Finding the biaxial strain in the (001) plane that gives Si2GeO6 (C2) a chosen strain normal to the plane

At which biaxial strain in the (001) plane does the strain normal to the plane of Si2GeO6 (C2) reach 0.42 %, within 0.08 %? Calculations with PET-MAD-S 1.6 in UPET 0.3.1 answer this. Calculations are available only at the following settings: -2, -1, +1 and +2 %.

Starting at -2 %, we find 0.78 %.
It helps here to recall that a crystal that is stretched in a plane usually gets thinner across it. The value obtained so far is too high, so the next run uses -1 %, on the side this indicates, and yields 0.40 %.
That is within the tolerance, and the search stops here.